Question: what strain along [010] under uniaxial stress gives SrZrO3 (Pnma) a volume per atom of 13.56 Å³, within 0.01 Å³? Runs at several settings with PBEsol in Quantum ESPRESSO answer it. The calculations are limited to -1.5, -0.75, 0, +0.75 and +1.5 %, and no other settings are possible.

Run 1 is at +0.75 %. It gives 13.72 Å³. The value so far is too high. Since stretching a crystal usually gives it more volume, the next setting should lie on the side that corrects this, so the next run uses -0.75 %. It gives 13.62 Å³. The linear estimate from the last two runs is about -1.65 %. The nearest setting that can be used is -1.5 %. It gives 13.56 Å³. With this, the target 13.56 Å³ is met within the tolerance. The search is complete.